This search concerns ZrSiC2 (P6_3mc): which biaxial strain in the (0001) plane gives a mean nearest-neighbour distance of 1.9541 Å, within 0.0009 Å? Each run is a PBEsol calculation in VASP. We can only run the calculations at -3, -2, -1 and 0 %.

The search opens with a run at 0 %, which gives 1.9711 Å. Because stretching a crystal usually moves its atoms apart and the current value is too high, the next setting to try is −2 %. This yields 1.9597 Å. The linear estimate from the last two runs puts the target near −3.0 %. We run at −3 %, the closest setting available, and get 1.9539 Å. This meets the target of 1.9541 Å within the tolerance. The search is complete.

The runs described above are summarized below in the order they were performed.

```
strain (%)  mean nearest-neighbour distance (Å)
0                                        1.9711
−2                                       1.9597
−3                                       1.9539
```